Which of 10 point defects in crystals that contain sulfur has a maximum gap near the Fermi level of 0.7 eV, within 0.1 eV? To answer this, candidates are calculated one after another using PBE in CP2K 2026.2.

Earlier calculations give the following values of distance to the site's neighbours for the candidates.

| candidate | crystal structure | defect | mean distance to neighbours (Å) |
|---|---|---|---|
| Pb5Se3S2 | C2/m | Bi-doped, cell of 30 atoms | 2.9667 |
| HfSn3S8 | R-3m | 6.25% Cl | 2.8196 |
| PbS | rock salt | Sb-doped, cell of 32 atoms | 2.9161 |
| WS2 | – | Br-doped, sheet, cell of 36 atoms | 2.6859 |
| WSeS | – | 8.33% As, sheet | 2.5785 |
| Cd4SeS3 | Amm2 | As-doped, cell of 32 atoms | 2.6323 |
| SnS2 | Fd-3m | Bi-doped, cell of 24 atoms | 2.7731 |
| HfSnSe2S2 | C2 | Al-doped, cell of 30 atoms | 2.3348 |
| Ga2HgS4 | I-4 | 25% Si, +1% biaxial strain in the (001) plane | 2.1573 |
| ZrSO | P4/nmm | As-doped, cell of 24 atoms | 2.9594 |

In earlier work on point defects in crystals that contain sulfur, those with a larger distance to the site's neighbours were mostly found to have a smaller maximum gap near the Fermi level. Candidates are picked with this in mind.

The search starts with Sb-doped PbS, which gives 0.5 eV. Since the result is below the target, HfSn3S8 with 6.25% Cl is chosen next for its smaller distance to the site's neighbours of 2.8196 Å. Its result is 0.6 eV. This crystal is therefore the one being looked for.